The aim of this search is to find the strain along [001] under uniaxial stress at which the mean nearest-neighbour distance of Si2Ge (I-4m2) reaches 2.3856 Å, within 0.0007 Å. The question is answered with PBEsol calculations in GPAW. It should be kept in mind that the runs are restricted to the settings -2, -1, 0, +1 and +2 %.

As a starting point, a run at 0 % yields 2.3822 Å.

So far the value is too low. Since stretching a crystal usually moves its atoms apart, the next setting should lie on the side that corrects this, and +1 % was chosen. It gave 2.3857 Å.

This is close enough to the target to end the search, which took two runs in total.